The pressure at which ZrCr3N4 (Cmmm) attains a chosen density

Here the question is at which pressure the density of ZrCr3N4 (Cmmm) comes to 6.72 g/cm³ (within 0.03 g/cm³). Calculations with CHGNet 0.3.0 in the chgnet package provide the answer. Runs are available at 0, 3, 6 and 9 GPa and at no other settings.

Our first calculation was done at 0 GPa. It yields 6.50 g/cm³.

The value so far is too low. Since pressure raises the density, the next run moved to 6 GPa, which gave 6.81 g/cm³.

From a straight line through the last pair of results, the target should be reached near 4.3 GPa. The nearest setting available to us is 3 GPa, and it yields 6.65 g/cm³.

Between 3 GPa and 6 GPa, two neighbouring settings, the result passes through 6.72 g/cm³, yet neither run is within the tolerance. We therefore report 3 GPa as the closest, at 6.65 g/cm³, and note that linear interpolation gives about 4.3 GPa.